I wanted one of 10 crystals of three elements with a band gap of 4.6 eV, within 0.2 eV. The candidates were calculated one by one with r2SCAN in the unnamed plane-wave code. Known mean atomic mass for all candidates:

\begin{tabular}{lr}
\hline
candidate & mean atomic mass (u) \\
\hline
BaCaS2 (R-3m) & 60.4 \\
LaPd3P (I-43m) & 97.8 \\
HfSi3O8 (Pmm2) & 32.6 \\
Li2CN2 (I4/mmm) & 10.8 \\
TiSi3O8 (Pmm2) & 21.7 \\
ZrSi3O8 (Pmm2) & 25.3 \\
Ba2SeO (R-3m) & 92.4 \\
InGaN2 (P3m1) & 53.1 \\
MgIn2N2 (R-3m) & 56.4 \\
Cr2AlC (P6\_3/mmc) & 35.7 \\
\hline
\end{tabular}

The earlier results for crystals of three elements point to a trend: a higher mean atomic mass mostly goes along with a smaller band gap. That's what guides the choice here. Starting with BaCaS2, the calculated band gap is 2.5 eV. That's below the target. Next is ZrSi3O8, whose mean atomic mass is lower at 25.3 u, and it gives 4.4 eV. This crystal fits 4.6 eV, which means the search is over after two runs.